For AlIn5As6 (Cm), the strain along [010] under uniaxial stress is varied until the calculated volume per atom equals 27.58 Å³ within 0.02 Å³. All runs use PBE+D3(BJ) in CP2K 2026.2. Calculations are available only at the following settings: -2, -1, 0, +1 and +2 %.

An initial run is made at 0 % and gives 27.68 Å³. At this stage the result is too high. It is known that stretching a crystal usually gives it more volume. The search therefore moves to -1 %, where the value is 27.57 Å³. The result agrees with the target of 27.58 Å³ within the tolerance, so no further runs are needed. An interpolation between the runs places the exact value of 27.58 Å³ at approximately -0.91 %.